# Finding the strain along [001] under uniaxial stress that gives Fe2PO5 (I4_1/amd) the wanted volume per atom

This search looks for the strain along [001] under uniaxial stress at which the volume per atom of Fe2PO5 (I4_1/amd) equals 11.623 Å³, with a tolerance of 0.006 Å³. The calculations are done with MACE-MPA-0 in MACE 0.3.16. No setting other than -0.8, 0, +0.8 and +1.6 % is available for a run.

The search begins at +0.8 %, which gives 11.700 Å³. The value so far is too high. Since stretching a crystal usually gives it more volume, the next setting is 0 %. It gives 11.661 Å³. A linear estimate from the last two results puts the target near -0.78 %. The closest setting available, -0.8 %, gives 11.625 Å³. This is within the tolerance, and the search ends.